The question here is at which biaxial strain in the (0001) plane the maximum zone-centre phonon frequency without LO shift of Si3Ge (P3m1) reaches 537.2 cm⁻¹, within 3.0 cm⁻¹. I answer it with calculations using Tersoff in LAMMPS 22 Jul 2025. For reference, the settings that can be run are -3, -1.5, 0, +1.5 and +3 %. Values in between cannot be computed directly.

The run at +1.5 % comes out at 503.1 cm⁻¹. This is below the target. To see how the value responds, I run at +3 % as well and get 495.6 cm⁻¹. This made things worse, so I switch to the other side and run at 0 %, which gives 517.7 cm⁻¹. A linear estimate from the last two points puts the target near −2.6 %. I run at −3 %, the closest setting, and get 553.4 cm⁻¹. A straight line through the last two runs reaches the target at about −1.6 %. The nearest available setting is −1.5 %, which gives 536.2 cm⁻¹. With this result inside the tolerance, the search is complete after five runs.